# A search over the biaxial strain in the (10-10) plane for a target minimum direct gap of ScInN2 (R-3m)

Using VASP 6.6.1 at the PBEsol level, I search for the biaxial strain in the (10-10) plane that brings the minimum direct gap of ScInN2 (R-3m) to 2.31 eV, with a tolerance of 0.03 eV. Calculations were feasible at -2.4, -1.2, 0, +1.2 and +2.4 % and at no other setting.

At +2.4 %, the first calculation yields 2.10 eV.

My first result, obtained at one limit of the settings, was below the target. With only one direction left to explore, I ran +1.2 % next and obtained 2.33 eV.

The result agrees with 2.31 eV within the tolerance, which concluded the search. In total I made two runs.

Interpolated between the runs, the exact value of 2.31 eV lies at about +1.30 %.